BeNi (CsCl type), minimum optical phonon frequency. Want 485.9 cm⁻¹, within 1.0 cm⁻¹. Will scan biaxial strain in the (001) plane. PET-MAD-S 1.6 calculations in UPET. Settings are limited to -1.6, -0.8, +0.8 and +1.6 %. Other values cannot be run.

First calculation at -1.6 % gives 502.0 cm⁻¹. The first run used the setting at one end of the range. Its value was too high. Only settings on one side are left, so -0.8 % is next. It gives 499.3 cm⁻¹. Step helped, but too small. Continued to +0.8 %. Value: 486.0 cm⁻¹. This is within the tolerance of the target. The search ends.

Table of runs, in order:

| strain (%) | min. optical phonon at Γ (cm⁻¹) |
|---|---|
| -1.6 | 502.0 |
| -0.8 | 499.3 |
| 0.8 | 486.0 |